Which biaxial strain in the (11-20) plane gives Cd4Hg2SeS5 (P3m1) a volume per atom of 26.46 Å³, within 0.08 Å³? Runs with Stillinger-Weber in LAMMPS settle it. Only 0, +1.5, +3 and +4.5 % are available as settings for the runs.

The run at 0 % comes first and returns 25.39 Å³. The value so far is too low. Since stretching a crystal usually gives it more volume, the next setting is +1.5 %, which gives 25.89 Å³.

A straight line through the last two results points to roughly +3.2 %. We take +3 %, the nearest setting available, and get 26.40 Å³. That meets the target 26.46 Å³ within the tolerance. Search complete after three runs.

For reference, the following table collects the runs described above in the order in which they were made.

```
strain (%)  volume per atom (Å³)
0                          25.39
1.5                        25.89
3                          26.40
```